We looked for a crystal among 8 crystals that contain cadmium whose shear modulus is 11 GPa, within 1 GPa, calculating one candidate at a time using PBE+D3 in SIESTA 5.4.2. For reference, here is the mean nearest-neighbour distance of every candidate, taken from previous calculations.

| candidate | structure | mean nearest-neighbour distance (Å) |
|---|---|---|
| CdS | wurtzite | 2.542 |
| ZnCdSeS | P3m1 | 2.445 |
| CdSe | wurtzite | 2.654 |
| Zn3CdSe4 | P3m1 | 2.493 |
| Cd2HgTe3 | P3m1 | 2.846 |
| Cd4TeSe3 | P-43m | 2.668 |
| Ga2CdTe4 | I-4 | 2.695 |
| CdTe | wurtzite | 2.831 |

The choice is guided by earlier results for crystals that contain cadmium. In these, crystals with a larger mean nearest-neighbour distance mostly have a lower shear modulus.

A first calculation for Cd4TeSe3 yields a shear modulus of 9 GPa. The value falls short, which points to a crystal with a smaller mean nearest-neighbour distance. Next is CdSe (2.654 Å), giving 12 GPa. That settles it: CdSe gives 12 GPa, close enough to 11 GPa, after two runs.